For Al2GeSe (I-42d), which biaxial strain in the (001) plane brings the mean nearest-neighbour distance to 2.480 Å, give or take 0.001 Å? We find out by running SevenNet-0 in SevenNet. In this set of calculations, runs are possible at 0, +1, +2 and +3 % and nowhere in between.

The first run, at +2 %, gives 2.491 Å.
So far the result is too high. We know that stretching a crystal usually moves its atoms apart. That points us to 0 %, and this run gives 2.480 Å.
That is within the tolerance, so the search ends here after two runs.